Which of 13 crystals of four elements reaches a maximum zone-centre phonon frequency without LO shift of 216.79 cm⁻¹, within 20.00 cm⁻¹? We answer this with PET-OMat-S+D3(BJ) in UPET, calculating one candidate at a time.

The mean atomic mass is available in advance for every candidate and appears in the table below.

| candidate | structure | mean atomic mass (u) |
|---|---|---|
| CdHgAsBr | R3m | 117 |
| Na2MoSnO6 | R-3 | 36 |
| YAlGa2N4 | Pm | 39 |
| Ba2TiSnO6 | Fm-3m | 54 |
| ZrTiCo2P2 | P-4m2 | 53 |
| AlGa2P2N | Cm | 40 |
| BiSbTe2S | C2/m | 124 |
| MgCd4TeS4 | I-4m2 | 73 |
| In8Te2Se3S3 | Cm | 94 |
| Mg4Te2SeS | P-42m | 58 |
| Zn2BeSeS2 | P3m1 | 47 |
| Al2In5As6P | Imm2 | 79 |
| AlGa4InAs6 | R3 | 73 |

The search draws on a trend from earlier results: crystals of four elements with a higher mean atomic mass mostly have a lower maximum zone-centre phonon frequency without LO shift. The first candidate is Zn2BeSeS2, with a maximum zone-centre phonon frequency without LO shift of 544.79 cm⁻¹. To bring the value down, the next candidate is In8Te2Se3S3, with a higher mean atomic mass of 94 u. It gives 271.77 cm⁻¹. That is too high, so the next candidate has a higher mean atomic mass: CdHgAsBr, at 117 u. It gives 206.32 cm⁻¹. The result falls within the tolerance of the target, so this crystal is the one sought, found after three runs.